Computational search for a given formation energy in crystals that contain aluminium

The search concerns which of 11 crystals that contain aluminium has a formation energy of -0.6988 eV/atom to within 0.0600 eV/atom. Candidates are evaluated one by one using r2SCAN in VASP. For each candidate, the mean nearest-neighbour distance obtained in earlier calculations is summarised in the table below.

| candidate | structure | mean nearest-neighbour distance (Å) |
|---|---|---|
| AlGa2In3Sb6 | P1 | 2.7002 |
| AlGaIn2As4 | P-4m2 | 2.5153 |
| YAlO3 | P6_3/mmc | 1.9298 |
| Al2GaB3P6 | P3m1 | 2.0985 |
| Al8AsP7 | Cm | 2.3727 |
| AlGa2SbAs2 | Pm | 2.4858 |
| MnAl12 | Im-3 | 2.6397 |
| Al4CoNiPt2 | Pm | 2.4464 |
| YSc3Al2N6 | Pm | 2.0302 |
| Al2InSbP2 | Imm2 | 2.4522 |
| Sc3Al3Ga2As8 | Cmm2 | 2.5006 |

For crystals that contain aluminium, it is known from earlier results that the formation energy is mostly higher where the mean nearest-neighbour distance is larger. This relation is applied when candidates are chosen. Calculation of the first candidate, YSc3Al2N6, gives -1.7647 eV/atom. Since this result is too low, a crystal with a larger mean nearest-neighbour distance is selected next: Al8AsP7, with 2.3727 Å, which gives -0.7311 eV/atom. This result is within the tolerance, so this crystal was identified as the one sought.